For NbIBrO (single layer), the biaxial strain in its plane is changed until the mean nearest-neighbour distance is 2.314 Å, within 0.002 Å. All runs are done with PBEsol in Quantum ESPRESSO. Only the values -0.75, 0, +0.75 and +1.5 % can be sampled in the calculations.

The search begins at 0 %, which gives 2.288 Å.

The result is below the target. A single run cannot show the direction, so the next run is at +0.75 %. It gives 2.278 Å.

The step was in the wrong direction. Going the other way, to −0.75 %, gives 2.313 Å.

The value is within the tolerance. No further runs are needed. The search took three runs.

For reference, every run is listed below in the order it was made.

```
strain (%)  mean nearest-neighbour distance (Å)
0                                         2.288
0.75                                      2.278
−0.75                                     2.313
```